Minimum direct gap across crystals of three elements: a screening study

Among 12 crystals of three elements, the search is for one with a minimum direct gap of 1.80 eV within 0.20 eV, using PBE0 calculations in VASP, one candidate at a time. Before these calculations, all structures were relaxed with PBE.

The following table gives the mean atomic mass of each candidate, which is already known.

| candidate | structure | mean atomic mass (u) |
|---|---|---|
| Na4IN | P-6m2 | 38.81 |
| ScBO3 | R-3c | 20.75 |
| Cu2GeO2 | C2/c | 46.34 |
| TiPtGe | half-Heusler | 105.19 |
| ZrPtSn | half-Heusler | 135.00 |
| Al4SbAs3 | Amm2 | 56.81 |
| SnSiO4 | P-3m1 | 35.13 |
| Zn4HgS5 | I-4m2 | 62.24 |
| Ga4SbAs3 | P-43m | 78.18 |
| MgSnO3 | R-3 | 38.20 |
| B2SbAs | P3m1 | 54.58 |
| ScGaN2 | R-3m | 35.67 |

Earlier results for crystals of three elements show that those with a higher mean atomic mass mostly have a smaller minimum direct gap, and this guides the choice.

The search opens with Cu2GeO2, which gives 3.34 eV.

With the result too high, Ga4SbAs3 is chosen for its higher mean atomic mass of 78.18 u. It yields 1.31 eV.

According to a straight line through the last two points, a mean atomic mass of about 70.49 u should meet the target. The closest remaining choice, Zn4HgS5 at 62.24 u, gives 2.92 eV.

Here the screening comes to an end with no hit. The rule behind the search, together with the results so far, calls for a mean atomic mass between 62.24 u and 78.18 u, and the list of untried candidates holds none in that range. With 1.31 eV, the value for Ga4SbAs3 was the closest.